### Finding the biaxial strain in the (001) plane that sets the Fermi velocity of NbNi3 (I4/mmm)

Worked exercise: using PBEsol in Quantum ESPRESSO, determine the biaxial strain in the (001) plane for which the Fermi velocity of NbNi3 (I4/mmm) equals 4.084 ×10⁵ m/s to within 0.003 ×10⁵ m/s. It should be borne in mind that the computations are limited to -1.5, -0.75, 0, +0.75 and +1.5 %.

A first calculation at 0 % yields 4.047 ×10⁵ m/s. Too low so far. To learn which way the value moves, we add a run at +0.75 %, which yields 3.993 ×10⁵ m/s. From a linear estimate, about -0.51 % should hit the target. The closest available setting is -0.75 %, and its result is 4.078 ×10⁵ m/s. We moved in the right direction but fell short, and the next run is therefore at -1.5 %. It yields 4.086 ×10⁵ m/s. This is within the tolerance, so the search stops here.